For MgSiO3 (R-3), we seek the thickness of a film with (0001) faces that yields a band gap of 5.399 eV to within 0.002 eV, by means of HSE06@PBE calculations in GPAW. The geometries used here were obtained from earlier relaxations with r2SCAN. The settings considered here are limited to 4.6, 9.1, 13.7 and 18.3 Å.

An initial run at 13.7 Å yields 5.406 eV. As the result lies above the target and the direction of change is not yet known, a second calculation is carried out at 4.6 Å. It gives 4.673 eV. Since the target falls between the values obtained at 4.6 Å and 13.7 Å, an intermediate setting, 9.1 Å, is chosen next. It gives 5.400 eV. Agreement with 5.399 eV is thus achieved within the tolerance, concluding the search after three runs.